# Biaxial strain in its plane required for a target band gap in MnBiSbTe4 (single layer)

The question considered is which biaxial strain in its plane brings the band gap of MnBiSbTe4 (single layer) to 0.401 eV, with a tolerance of 0.010 eV. It is answered by PBE calculations in FLEUR. Results exist for the settings 0, +1.2, +2.4 and +3.6 % only. Intermediate settings were not computed.

At +1.2 %, the initial calculation yields 0.483 eV. The result lies above the target. To establish the direction, a second calculation is performed at +2.4 %, which yields 0.403 eV. As the result falls within the tolerance, the search is complete.